Finding a crystal with a set elastic constant C12 among crystals that contain yttrium

Among 12 crystals that contain yttrium, we look for one with an elastic constant C12 of 139.96 GPa within 4.00 GPa. MACE-MPA-0 calculations in MACE handle one candidate after the other.

From earlier calculations, the formation energy of every candidate is known:

```
candidate     structure  formation energy (eV/atom)
YAlFe3Si       P6_3/mmc                       −0.41
YNbSi2O8          I-4m2                       −3.00
YSc3Ga3In2P9       P31m                       −0.58
NaYBi            I4/mmm                       −0.56
LaYTi2O6          Fm-3m                       −3.23
Y4GaN5             R-3m                       −1.35
Y2GaInO6             R3                       −2.71
Y4InN5             R-3m                       −1.34
Y2Mg3As4          P-43m                       −0.70
YScTi2O6          P-3m1                       −3.30
LaYTe3             P3m1                       −1.39
Y2Sc3N5          I4/mmm                       −1.81
```

Earlier results for crystals that contain yttrium show that those with a higher formation energy mostly have a lower elastic constant C12. This guides the choice among the candidates.

The first candidate is YSc3Ga3In2P9, with an elastic constant C12 of 61.94 GPa. That is too low, so the next candidate has a lower formation energy: Y2GaInO6, at −2.71 eV/atom. It gives 136.85 GPa. The result falls within the tolerance of the target, so this crystal is the one sought, found after two runs.